# Finding the share of P replaced by As that gives LiMgP (half-Heusler) a set volume per atom

The task is to set the share of P replaced by As so that the volume per atom of LiMgP (half-Heusler) is 18.4 Å³, give or take 0.1 Å³. We use rev-vdW-DF2 calculations in CP2K. Only the following settings are possible for the runs: 0, 25, 50 and 75 %.

The first run is at 50 %. It gives 18.9 Å³. This is too high. One run does not show which way to go. So we make a second run at 0 %. It gives 18.0 Å³.

A linear estimate from the last two runs gives about 22 %. The closest setting we have is 25 %. The run there gives 18.4 Å³. That is close enough to the target of 18.4 Å³. The search stops here.